Exercise: screening crystals that contain yttrium by density

Calculations with PBE in VASP, one candidate at a time, are used to find which of 10 crystals that contain yttrium has a density of 14.2 g/cm³, within 0.1 g/cm³. The table below lists the candidates with their mean atomic mass, which is already known.

| candidate | mean atomic mass (u) |
|---|---|
| Y3Ir (Pnma) | 115 |
| YHgTe2 (P6/mmm) | 136 |
| KY3 (P6_3/mmc) | 76 |
| YW3 (Cu3Au type) | 160 |
| YMg2O2 (P-3m1) | 34 |
| LaYN2 (P-3m1) | 64 |
| Y4I (P-43m) | 97 |
| Y3TaF2 (P-62m) | 81 |
| Y3C2 (Cmmm) | 58 |
| YB (P6_3/mmc) | 50 |

Earlier calculations on crystals that contain yttrium show that the density mostly increases with the mean atomic mass. This rule, which we apply only to crystals that contain yttrium, guides the choice.

Our first choice is YB, which gives 3.7 g/cm³. This is too low, so we turn to a crystal with a higher mean atomic mass: YW3, with 160 u. It gives 14.2 g/cm³. This crystal meets the requirement, and we stop here after two runs.